The task is to find, among 13 gallium-doped crystals that contain carbon, one with a substitution energy of −0.42 eV, within 0.10 eV. Candidates are calculated one by one with PBEsol in GPAW.

We start from known values. Earlier calculations give the following change in volume per atom for the candidates:

| candidate | crystal structure | defect | change in volume (%) |
|---|---|---|---|
| Si2Ge3C | Cm | Ga-doped, cell of 36 atoms | −0.36 |
| Si9GeC2 | Pm | Ga-doped, cell of 24 atoms | 0.86 |
| SnGeSiC | R3m | Ga-doped, cell of 28 atoms | 0.38 |
| Si4GeC3 | Pmm2 | Ga-doped, cell of 32 atoms | 0.83 |
| HfSiC2 | R3m | Ga-doped, cell of 28 atoms | 1.31 |
| Si3Sn2C5 | R3m | Ga-doped, cell of 30 atoms | 1.17 |
| NbSiC2 | P6_3mc | Ga-doped, cell of 32 atoms | 1.23 |
| Si3Ge2SnC2 | R3m | Ga-doped, cell of 32 atoms | −1.84 |
| Si3GeC2 | Pmm2 | Ga-doped, cell of 24 atoms | 1.16 |
| SnC | zinc blende | Ga-doped, cell of 32 atoms | −1.23 |
| Si3Ge4C | R3m | Ga-doped, cell of 32 atoms | 0.36 |
| Si2GeC | Pmm2 | Ga-doped, cell of 32 atoms | −0.74 |
| SiC | P6_3mc | Ga-doped, cell of 32 atoms | 1.37 |

Earlier results for gallium-doped crystals that contain carbon show a trend. Those with a larger change in volume per atom mostly have a higher substitution energy. This guides the choice.

Start with Ga-doped Si3Ge4C. Result: −0.79 eV.

The last result is too low. So a crystal with a larger change in volume per atom is next: Ga-doped Si4GeC3, with 0.83 %. It gives −0.37 eV.

This crystal matches the target −0.42 eV. The search stops after two runs.